**Films with (010) faces that contain nitrogen: search for a given ionisation energy**

To find which of 10 films with (010) faces that contain nitrogen reaches an ionisation energy of 2.33 eV within 0.10 eV, we ran PBEsol calculations in VASP 6.6.1, one candidate at a time.

Values of band gap for all candidates were available from earlier calculations:

```
candidate	crystal structure	film	band gap (eV)
K4TeC4S3N4(010)	–	13 Å, Te at the surface	3.5
Zr3Si3N6Cl2F4(010)	–	7 Å, Cl at the surface	2.7
Al2In3As4N(010)	R3m	6.0 Å	0.4
YSc2AlInN5(010)	Imm2	6.9 Å	0.8
AlGa2B3N6(010)	Cm	4.3 Å	0.6
Al2In2AsN3(010)	Cm	8.8 Å	0.6
Al2AsN(010)	Cm	5.4 Å	1.2
ScInN2(010)	Cm	3.5 Å	1.3
Sr2ZrHfN4(010)	C2/m	8.3 Å	0.4
CaLiN(010)	Pnma	3.6 Å	0.2
```

Earlier results had shown that, for films with (010) faces that contain nitrogen, the band gap and ionisation energy mostly rise together, a larger band gap going with a higher ionisation energy. This informed the choice.

First calculated was Zr3Si3N6Cl2F4(010), with an ionisation energy of 5.89 eV.

The value was above the target. We moved to a smaller band gap and took CaLiN(010) (0.2 eV), which gave 2.40 eV.

The result was within the tolerance, and the search ended with this crystal.